This experiment searches 12 crystals that contain oxygen for a volume per atom of 10.3 Å³, with a tolerance of 0.4 Å³. The volume per atom of each candidate is obtained separately with r2SCAN in the unnamed code.

For each candidate the mean atomic mass is known in advance. The table gives these values.

```
candidate  structure  mean atomic mass (u)
LaZnPO        P4/nmm                 62.82
ZnIn2SiO6     P4/mmm                 41.91
Ta2O5           Pmmn                 63.13
Sr2HfSnO6       C2/m                 56.84
CoSbO3          P4mm                 45.74
Li2WSiO6        P4/m                 32.18
ScGaAs2O8        P-4                 32.71
BaHgO2          R-3m                 92.48
Mg4Cu3O7        R-3m                 28.56
TiGe3O8         Pmmm                 32.81
SnSiO4        C222_1                 35.13
Cu2PbO2     I4_1/amd                 73.26
```

For crystals that contain oxygen, previous results show that the volume per atom is mostly larger where the mean atomic mass is higher. The next candidate is chosen with this in mind.

1. The calculation of Mg4Cu3O7, as first candidate, yields 9.3 Å³.
2. Below target. Next: TiGe3O8, higher mean atomic mass (32.81 u). Result: 9.6 Å³.
3. Linear estimate from the last two results: a mean atomic mass of about 42.73 u. The closest candidate left is ZnIn2SiO6, at 41.91 u, which gives 10.2 Å³.

The result matches the target of 10.3 Å³, so this crystal is the one looked for, found after three runs.